## Strain along [001] under uniaxial stress required for a target volume per atom in Ni7PdSi4Ge4 (Pm)

The question was at which strain along [001] under uniaxial stress the volume per atom of Ni7PdSi4Ge4 (Pm) reached 13.037 Å³, within 0.005 Å³. It was answered with PET-MAD-S 1.6 calculations in UPET 0.3.1. Runs were available for -0.8, 0, +0.8 and +1.6 %, and only for these.

A first run was made at -0.8 %. It gave 12.969 Å³.

The value so far was too low. Because stretching a crystal usually gives it more volume, the next run used +0.8 %, which gave 13.038 Å³. Since this met the target within the tolerance, the search was complete after two runs.